Task: among 11 point defects in crystals that contain sulfur, find one with a gap between filled and empty levels of 0.588 eV, within 0.050 eV. Each candidate is calculated separately with r2SCAN+D3(BJ)-ATM in the unnamed plane-wave code. The table below lists the change in volume per atom of every candidate, taken from earlier calculations.

| candidate | crystal structure | defect | change in volume (%) |
|---|---|---|---|
| Ag2HgSiS4 | I-42m | In-doped, cell of 32 atoms | 0.89 |
| ZrTiSe2S2 | P3m1 | As-doped, cell of 24 atoms | -0.71 |
| CsCSN | Pnma | 12.5% Sb | 3.00 |
| VCu3S4 | P-43m | Mo-doped, cell of 32 atoms | 0.94 |
| Cu2AgPS4 | Pmn2_1 | Br-doped, cell of 32 atoms | 2.84 |
| W2SeS3 | P3m1 | N-doped, cell of 24 atoms | -1.54 |
| Cd3SeS2 | Cm | Te-doped, cell of 36 atoms | 1.14 |
| ZnS | wurtzite | W-doped, cell of 36 atoms | 0.50 |
| ZnCdHgS3 | Cm | Se-doped, cell of 36 atoms | 0.70 |
| CdAg2SnSeS3 | Cm | Zn-doped, cell of 32 atoms | -0.43 |
| InSbS | C2/m | Te-doped, cell of 36 atoms | 1.80 |

The choice is guided by earlier results for point defects in crystals that contain sulfur, where a larger gap between filled and empty levels is mostly found together with a larger change in volume per atom.

The search begins with Mo-doped VCu3S4, whose gap between filled and empty levels is 0.000 eV. With the value below the target, Br-doped Cu2AgPS4 is chosen for its larger change in volume per atom of 2.84 %. It yields 0.273 eV. The result is too low, so the search moves to a larger change in volume per atom. For CsCSN with 12.5% Sb, with 3.00 %, the value is 0.613 eV. The search among the candidates therefore ends with this crystal, whose result lies within the tolerance.